The aim here is to find the share of Ba replaced by Sr at which the volume per atom of Ba3Zr2SnO9 (Cmmm) reaches 14.50 Å³ within 0.04 Å³, using r2SCAN calculations in VASP. Runs are available at 0, 33.3, 66.7 and 100 % and at no other settings, which means the setting in question can only be one of these.

The search begins at 0 %, where the result is 14.63 Å³.
With the first run placed at an extreme setting and its result too high, the remaining choices all lay on one side of it. The search therefore continued with 66.7 %, and the result there was 14.22 Å³.
From a straight line through the last two runs, the target should be reached at about 21 %. The next run is therefore made at 33.3 %, the nearest setting available, and gives 14.42 Å³.
Although 14.50 Å³ falls between the results of the adjacent settings 0 % and 33.3 %, neither lies within the tolerance, so the search ends without a match. The best available setting is 33.3 %, giving 14.42 Å³, and interpolating linearly between the two results gives about 21 %.